# Control of longitudinal speed of sound in TiN (rock salt) by share of N replaced by C

The task is to find the share of N replaced by C at which TiN (rock salt) has a longitudinal speed of sound of 8.6 km/s, to within 0.1 km/s. Calculations with GFN1-xTB, run in tblite, are used for this. Runs can be carried out at 0, 25, 50, 75 and 100 %, and at no other setting.

The search starts at 0 %. The result there is 8.2 km/s. An extreme setting was used first, and the value it produced is below the target. Because no setting lies further out, the search proceeds inward to 50 %, which gives 9.0 km/s.

From a linear estimate based on the last two runs, the target should be reached at roughly 25 %. The nearest available setting is 25 %, so the next run is made there. It gives 8.6 km/s. This is within the tolerance, so the search ends.